Among 10 films with (11-20) faces, the task is to find a crystal whose ionisation energy is 5.08 eV to within 0.07 eV. The ionisation energy is calculated with RPBE, in GPAW, candidate by candidate. Each structure had first been relaxed with PBE. The table sets out the band gap of every candidate, as known from earlier calculations.

\begin{tabular}{lrrr}
\hline
candidate & crystal structure & film & band gap (eV) \\
\hline
Pb2SeS(11-20) & R-3m & 8.6 Å & 1.4 \\
Si2GeC(11-20) & P3m1 & 8.7 Å & 0.2 \\
TiSiC2(11-20) & P3m1 & 4.9 Å & 0.4 \\
ScInN2(11-20) & – & 7 Å, Sc at the surface & 1.3 \\
ZnBeSe2(11-20) & P3m1 & 7.7 Å & 2.8 \\
InCuTe2(11-20) & P3m1 & 8.8 Å & 0.3 \\
MgCd2Te3(11-20) & P3m1 & 9.3 Å & 1.8 \\
Li2ClF(11-20) & P3m1 & 7.1 Å & 5.6 \\
GaAlSb2(11-20) & P3m1 & 11.0 Å & 1.0 \\
LaLu2YO6(11-20) & – & 8 Å, Y at the surface & 2.5 \\
\hline
\end{tabular}

The choice is guided by earlier results for films with (11-20) faces: where the band gap is larger, the ionisation energy is mostly higher too.

The first candidate is MgCd2Te3(11-20), with an ionisation energy of 5.42 eV. As the value is above the target, ScInN2(11-20) is chosen next for its smaller band gap of 1.3 eV. It yields 3.65 eV. By a linear estimate, the target corresponds to a band gap of about 1.7 eV. Of the remaining candidates, Pb2SeS(11-20) is closest at 1.4 eV. Its result is 4.65 eV. Search closed without a match. On the results so far and the rule guiding the search, the wanted crystal should have a band gap between 1.4 eV and 1.8 eV, but none of the untried candidates falls within that range. The nearest result was that of MgCd2Te3(11-20), at 5.42 eV.